Our question is which of 12 crystals of space group P4mm has a maximum atomic spin moment of 0.692 μB, allowing a tolerance of 0.100 μB. We calculate the maximum atomic spin moment with LDA (VWN) in FLEUR, one candidate after another. It is important to know that the atomic positions and cell shapes came from an earlier relaxation with PBE. The density of states near the Fermi level of each candidate is already known from earlier calculations, and the table below lists it.

| candidate | DOS within 0.2 eV of the Fermi level (states/eV per atom) |
|---|---|
| CoRuSiGe | 0.678 |
| FeCo2Pd | 0.910 |
| FePdRh2 | 1.502 |
| FeCoSiGe | 0.708 |
| Co2CuPd | 0.931 |
| Co2NiCu4Pt | 0.777 |
| Co2Cu4PdPt | 0.777 |
| CoNiSiGe | 0.619 |
| TiNbCoRu | 1.086 |
| TiTaCoRu | 1.084 |
| TiCoRuW | 0.875 |
| MnCo2Pd | 0.823 |

A helpful pattern comes from earlier results for crystals of space group P4mm: when the density of states near the Fermi level is higher, the maximum atomic spin moment is mostly larger too. We use this to decide where to look.

A first calculation for CoNiSiGe gives 0.247 μB. To bring the value up toward the target, we pick a crystal with a higher density of states near the Fermi level, namely FeCoSiGe with 0.708 states/eV per atom. It yields 0.000 μB. For FeCoSiGe the rule of thumb fails, since the value moved away from the target. We keep in mind that the density of states near the Fermi level is not all that counts and continue. To bring the value up toward the target, we pick a crystal with a higher density of states near the Fermi level, namely TiCoRuW with 0.875 states/eV per atom. It yields 0.374 μB. Estimate by straight line: density of states near the Fermi level ≈ 1.017 states/eV per atom. Next TiTaCoRu (1.084 states/eV per atom): 0.741 μB. This crystal therefore meets the target of 0.692 μB within the tolerance, and the search stops after four runs.